Identifying a crystal with a given effective electron mass among crystals of four elements

Which of 13 crystals of four elements has an effective electron mass of 0.24 mₑ, within 0.02 mₑ? The effective electron mass is calculated for one candidate at a time with revPBE in GPAW.

Earlier calculations provide the minimum direct gap for every candidate. These values are collected below.

```
candidate  structure  minimum direct gap (eV)
MgPbTeSe         R3m                     0.99
Li2TaSbO6         R3                     3.36
Al2GaInN4       P3m1                     1.13
MgZn2SeS2       P3m1                     1.63
MgPb2SeS2       Immm                     1.43
ScAlGaN3        Imm2                     2.03
LuAl2GaO6         R3                     3.60
MgPbSeS          R3m                     1.21
K2NaYF6        Fm-3m                     6.38
AlGaInP3        Imm2                     1.34
HfAl2PbO6     P4/mmm                     2.97
Sr2TiPbO6      Fm-3m                     1.70
ScAl2GaO6         R3                     4.07
```

Earlier results for crystals of four elements show that those with a larger minimum direct gap mostly have a larger effective electron mass. This tendency guides the choice among the candidates. Starting with ScAl2GaO6, we obtain an effective electron mass of 0.42 mₑ. Because this is too high, the search moves to ScAlGaN3, a crystal with a smaller minimum direct gap of 2.03 eV. Its result is 0.51 mₑ. With ScAlGaN3, the value moves away from the target rather than toward it, showing that the minimum direct gap is not the only factor. The search goes on. With the result above the target, we continue with Al2GaInN4, whose minimum direct gap is smaller at 1.13 eV. It gives 0.18 mₑ. The last two results define a straight line that reaches the target at a minimum direct gap of about 1.29 eV. The nearest candidate still available is AlGaInP3, with 1.34 eV, and its result is 0.12 mₑ. The result for AlGaInP3 moved away from the target, against the rule of thumb, so the minimum direct gap is not all that counts. The search continues. With the result below the target, we continue with Sr2TiPbO6, whose minimum direct gap is larger at 1.70 eV. It gives 0.38 mₑ. A linear estimate from the last two results places the target near a minimum direct gap of 1.51 eV. The closest remaining candidate is MgPb2SeS2 (1.43 eV), which yields 0.24 mₑ. The search thus ends with this crystal, which meets the target within the tolerance.